Picking, from crystals of space group Cc, a crystal with a chosen band gap

The task is to find, among 13 crystals of space group Cc, a crystal whose band gap is 2.136 eV within 0.100 eV. Each candidate is computed in turn with LAK in VASP 6.6.1. Structural relaxation was not part of these runs: it had been done before with PBEsol. Already available for each candidate is its mean atomic mass, as listed here.

\begin{tabular}{lr}
\hline
candidate & mean atomic mass (u) \\
\hline
Ga2Se3 & 75 \\
GeCO4 & 25 \\
GaIn2Sb3 & 111 \\
Ge2SiN4 & 33 \\
Cd4Te3Se & 114 \\
GaIn2As3 & 87 \\
LiAgSe3C & 61 \\
Al2GaAs3 & 58 \\
Mg2In4SbAs & 88 \\
Hg2SeS & 128 \\
Sc2Al2GaSb5 & 82 \\
LiAgCO3 & 29 \\
Zn4Te3S & 85 \\
\hline
\end{tabular}

Earlier results for crystals of space group Cc show that those with a higher mean atomic mass mostly have a smaller band gap. This guides the choice of the next candidate.

1. For GaIn2Sb3, the first candidate, the result is 0.441 eV.
2. As the value falls short of the target, the next candidate should have a lower mean atomic mass. This is Ga2Se3, at 75 u, which gives 1.945 eV.
3. By a straight line through the two latest results, the target lies near a mean atomic mass of 70 u. Trying LiAgSe3C (61 u) gives 1.106 eV.
4. For LiAgSe3C, the outcome runs against the tendency, so mean atomic mass does not account for everything. The search goes on. To bring the value up, the next candidate has a lower mean atomic mass: Ge2SiN4 (33 u). It returns 3.439 eV.
5. Drawing a straight line through the last two points suggests a mean atomic mass of roughly 49 u. We take Al2GaAs3, with 58 u, and obtain 2.124 eV.

This is the crystal we were looking for, so the search ends.